At which pressure does the lattice parameter a of TiSiC2 (P6_3mc) come to 3.183 Å, within 0.003 Å? This question is addressed by PBE calculations performed with Quantum ESPRESSO. The settings considered here are limited to 0, 4, 8 and 12 GPa.

A first run is performed at 0 GPa and gives 3.237 Å. The present value is too high. Because pressure usually shortens the lattice parameters, the appropriate next setting is 4 GPa, and this yields 3.218 Å. A linear estimate from the two latest runs gives approximately 11.4 GPa. Running at the nearest available setting, 12 GPa, yields 3.185 Å. The target is reproduced within the tolerance, and the search terminates at this point.